## Search for the pressure at which Al2Co (P-3m1) reaches a given maximum zone-centre phonon frequency without LO shift

The search looks for the pressure that brings the maximum zone-centre phonon frequency without LO shift of Al2Co (P-3m1) to 359 cm⁻¹ within 2 cm⁻¹, using PBEsol calculations in VASP. The available settings are 0, 2, 4 and 8 GPa. Runs at other settings are not possible.

The first run, at 0 GPa, gives 349 cm⁻¹. Result of the first run, at the edge of the range: too low. The search therefore moves to the only side left and runs 2 GPa, obtaining 360 cm⁻¹. The result lies within the tolerance of the target, and the search stops after two runs.